Finding the pressure that gives SrSnO3 (cubic perovskite) a chosen density

Here we look for the pressure at which the density of SrSnO3 (cubic perovskite) equals 6.43 g/cm³, within 0.03 g/cm³, based on r2SCAN calculations in VASP 6.6.1. Runs are available only at the following settings: 0, 4, 8 and 16 GPa.

The search starts at 0 GPa, which gives 6.28 g/cm³. So far the result is too low. It is known that pressure raises the density, which points the search toward 4 GPa. That run gives 6.42 g/cm³. The result lies within the tolerance, and the search is finished.